Uniaxial strain along x as a route to a target volume per atom in AgInTe2 (chalcopyrite)

Which uniaxial strain along x gives AgInTe2 (chalcopyrite) a volume per atom of 34.03 Å³, within 0.05 Å³, is determined here by calculations with PBEsol in the unnamed plane-wave code. Runs could be performed at 0, +1.5, +2.25 and +3 % and at no other settings.

The search begins at +1.5 %, which gives 33.50 Å³.

Here the value was too low, and stretching a crystal usually gives it more volume. The next setting chosen on that basis was +3 %, giving 34.00 Å³. That result is within the tolerance, and no further runs were needed.